The search covers 11 crystals of space group P-4m2, with the aim of finding a band gap of 2.04 eV (tolerance 0.08 eV). Candidates were calculated one after another with PBEsol in SIESTA. The calculations used crystal structures that had been relaxed with PBE.

For all candidates, the mean atomic mass is already known and is given in the following table.

```
candidate    mean atomic mass (u)
YTaO4                        55.6
YNbO4                        41.0
LuSbN2F2                     60.5
Cd2Co3Cu3N2                  62.0
Zn3Sn2PbAs6                  90.9
ZrTi3O8                      30.2
ScNbO4                       33.6
MnFeNi3Pd3                   75.8
LaNbO4                       49.3
NbVO4                        34.6
TiGeO4                       30.7
```

Among crystals of space group P-4m2, a higher mean atomic mass has mostly gone with a smaller band gap in earlier results, and the selection was made accordingly. First, MnFeNi3Pd3 was calculated. The result is 0.00 eV. This is below the target, so a crystal with a lower mean atomic mass was chosen next: ScNbO4, whose mean atomic mass is 33.6 u. It gives 1.78 eV. The result is too low. The next candidate, ZrTi3O8, has a lower mean atomic mass (30.2 u) and gives 2.02 eV. With this result within the tolerance, the search is complete. It required three runs.